The question is which of 13 crystals of space group I4/mmm has a formation energy of −2.51 eV/atom, within 0.10 eV/atom. The formation energy is calculated with SevenNet-0 in SevenNet, one candidate at a time. The mean nearest-neighbour distance of each candidate is known from earlier calculations and is listed in the following table.

| candidate | mean nearest-neighbour distance (Å) |
|---|---|
| Ag5Au4 | 2.93 |
| Hf2Ag | 3.03 |
| Na5Br4Cl | 2.93 |
| Hf2GeO6 | 2.16 |
| Ti2Ag | 2.84 |
| Nb2W3 | 2.78 |
| Ca2Eu2As2O | 2.65 |
| LaNi2Si2 | 2.51 |
| CoNi2Ge6 | 2.47 |
| Sr4Sb2O | 2.86 |
| Zr2GeO6 | 2.18 |
| Zr2Ag | 3.05 |
| Ba3Sc2O5F2 | 2.33 |

Earlier results for crystals of space group I4/mmm show that those with a larger mean nearest-neighbour distance mostly have a higher formation energy, and this trend guided the choice.

The first candidate is Hf2GeO6, whose formation energy comes out as −2.66 eV/atom. The result lies below the target, and the search moves to a larger mean nearest-neighbour distance. For Zr2GeO6 (2.18 Å) the calculation yields −2.52 eV/atom. Its result meets the target of −2.51 eV/atom within the tolerance, which identifies it as the crystal sought.